At which biaxial strain in the (001) plane does the band gap of Cu2B2SeS3 (C2) come to 2.625 eV, within 0.007 eV? We settle this by calculations with HSE06 in VASP. All structures were first relaxed with r2SCAN and then used as they were. Calculations are available only at the following settings: -2, -1, 0, +1 and +2 %.

A first calculation at 0 % yields 2.595 eV. That falls short of the target. To learn which direction helps, we make a second run at −1 %, which gives 2.554 eV. Following a straight line through the previous two results leads to about +0.7 %, so the next run is at +1 %. It gives 2.629 eV. The result lies within the tolerance of the target value, so no further runs are needed.

It is useful to see these runs side by side, so the table below repeats each of them in the order in which it was made.

```
strain (%)  band gap (eV)
0                   2.595
−1                  2.554
1                   2.629
```